Calculations with PBEsol in VASP were made to find at which biaxial strain in the (100) plane the mean nearest-neighbour distance of MgFe2O4 (I4_1/amd) would come to 1.9865 Å, with a tolerance of 0.0004 Å. Only the settings 0, +0.8, +1.6 and +2.4 % were open to calculation.

A first run was made at 0 %. It gave 1.9818 Å. Because stretching a crystal usually moves its atoms apart, and the value up to this point was too low, +0.8 % was taken as the next setting. It yielded 1.9865 Å. This result met the target of 1.9865 Å within the tolerance, which ended the search after two runs.